Target: a maximum zone-centre phonon frequency without LO shift of 110 cm⁻¹, within 6 cm⁻¹. Candidates: 11 crystals that contain cadmium. Method: PET-OMAD-S in UPET 0.3.1, one candidate per run. For each candidate, the mean atomic mass is known in advance. The table lists it.

| candidate | structure | mean atomic mass (u) |
|---|---|---|
| MgCd2Te2Se | P3m1 | 97.22 |
| CdAgSb | half-Heusler | 114.01 |
| InCd2AgSe4 | I-42m | 95.42 |
| CdSe | zinc blende | 95.69 |
| CsCdIBr2 | P4/mmm | 106.41 |
| BeCd2HgS4 | Pm | 70.33 |
| Cd3Pd | Cu3Au type | 110.91 |
| KCd4P3 | R-3m | 72.71 |
| ZnCdHgTe3 | Imm2 | 126.86 |
| LiCdAs | half-Heusler | 64.76 |
| Cd2AuSn | F-43m | 135.12 |

Among crystals that contain cadmium, a higher mean atomic mass has mostly gone with a lower maximum zone-centre phonon frequency without LO shift in earlier results. The search uses this as a guide.

1. For CsCdIBr2, the first candidate, the maximum zone-centre phonon frequency without LO shift is 148 cm⁻¹.
2. The value is too high. The candidate CdAgSb has a higher mean atomic mass, 114.01 u, and its result is 129 cm⁻¹.
3. The last two results define a straight line that reaches the target at a mean atomic mass of about 121.61 u. The next candidate, ZnCdHgTe3 (126.86 u), gives 174 cm⁻¹.
4. The result for ZnCdHgTe3 runs against the expected trend. The mean atomic mass does not fully determine the outcome. Further candidates follow. Since the value is above the target, the search moves to a higher mean atomic mass. Cd2AuSn, at 135.12 u, yields 106 cm⁻¹.

This matches 110 cm⁻¹ within the tolerance. The search ends here.